Task: find the biaxial strain in the (001) plane that gives Al3In3Co2Au2 (Pm) a volume per atom of 18.32 Å³, within 0.04 Å³. The answer comes from MACE-MPA-0 calculations done in MACE. The available settings are -2.4, -1.2, 0, +1.2 and +2.4 %, and no others can be run.

Starting at 0 %, the calculation gives 17.86 Å³. So far the result is too low. It is known that stretching a crystal usually gives it more volume. This points to +2.4 % as the next setting, which gives 18.30 Å³. This is within the tolerance. The search is complete.